Searching crystals that contain oxygen for a given electronic permittivity

Exercise: which of 12 crystals that contain oxygen has an electronic permittivity of 3.90, within 0.10? The electronic permittivity is calculated with PBEsol in the unnamed code, one candidate at a time. Start from minimum direct gap, known for each candidate from earlier calculations.

| candidate | structure | minimum direct gap (eV) |
|---|---|---|
| HfTiO4 | P2_1/m | 3.63 |
| HfSnO3 | cubic perovskite | 1.69 |
| YV2GaO8 | I-4 | 1.88 |
| ScInO3 | P6_3/mmc | 2.35 |
| TaNbBi2O8 | P2 | 2.39 |
| SiO2 | Pbcn | 5.63 |
| ZrHfSi2O8 | Cm | 4.52 |
| ZrGeO4 | I4_1/a | 4.02 |
| Al4CN2O | I-42m | 2.41 |
| La2AlInO6 | R-3 | 4.28 |
| AlAgO2 | P6_3/mmc | 2.62 |
| NbBiO4 | P2/c | 2.23 |

For crystals that contain oxygen, earlier results show that those with a larger minimum direct gap mostly have a lower electronic permittivity, so the choice follows minimum direct gap. The first candidate is ZrGeO4, with an electronic permittivity of 4.97. The result is above the target, so we move to a larger minimum direct gap and take SiO2, at 5.63 eV. Result: 3.55. Since the value is too low, ZrHfSi2O8 follows, its minimum direct gap being smaller at 4.52 eV. It yields 3.85. This is the crystal sought, found after three runs.